Which of these 15 crystals of space group P3m1 has a volume per atom of 22.92 Å³, within 0.50 Å³? I answered this with PET-OMat-S+D3(BJ) calculations in UPET, one candidate after another. Each candidate is listed with its mean atomic mass, known beforehand.

<table>
<tr><th>candidate</th><th>mean atomic mass (u)</th></tr>
<tr><td>BiSbTe2</td><td>146</td></tr>
<tr><td>Mo4Se7S</td><td>81</td></tr>
<tr><td>ZnHgNCl</td><td>79</td></tr>
<tr><td>Ga4TeS3</td><td>63</td></tr>
<tr><td>Cd2HgS3</td><td>87</td></tr>
<tr><td>LuCuBiI</td><td>144</td></tr>
<tr><td>AlGa3Te2Se2</td><td>81</td></tr>
<tr><td>BaBeSe2</td><td>76</td></tr>
<tr><td>GaInN2</td><td>53</td></tr>
<tr><td>BiSbS2</td><td>99</td></tr>
<tr><td>BiSbSe2</td><td>122</td></tr>
<tr><td>Sn3SeS5</td><td>66</td></tr>
<tr><td>Sn2Se3S</td><td>84</td></tr>
<tr><td>AlTlAsP</td><td>84</td></tr>
<tr><td>Hg2TeSe</td><td>152</td></tr>
</table>

Among crystals of space group P3m1, a higher mean atomic mass has mostly gone with a larger volume per atom in earlier results, so I let that guide which candidate to try.

For Hg2TeSe, the first candidate, I get 32.37 Å³.

The result is too high. Next is Cd2HgS3, whose mean atomic mass is lower at 87 u, and it gives 25.44 Å³.

The last two results define a straight line that reaches the target at a mean atomic mass of about 63 u. Of the candidates not yet calculated, Ga4TeS3 (63 u) is closest, and its result is 23.41 Å³.

I stopped here, since this crystal fits the target of 22.92 Å³.